Aim of this series: the pressure giving Pd2Pt2Si3Ge (Pm) a volume per atom of 14.496 Å³ within 0.070 Å³, found from runs with r2SCAN in VASP 6.6.1. Only the settings 0, 5, 10, 15 and 20 GPa were available for runs.

Run 1 was made at 0 GPa and gave 15.312 Å³.

Since the value was too high and pressure lowers the volume per atom, the setting was moved to 5 GPa. That run gave 14.889 Å³.

From a straight line through the last two points, the target lay at about 9.6 GPa. At 10 GPa, the nearest available setting, the result was 14.530 Å³.

The result lay within the tolerance, so the search stopped there.

All runs described above are listed below in the order they were made.

| pressure (GPa) | volume per atom (Å³) |
|---|---|
| 0 | 15.312 |
| 5 | 14.889 |
| 10 | 14.530 |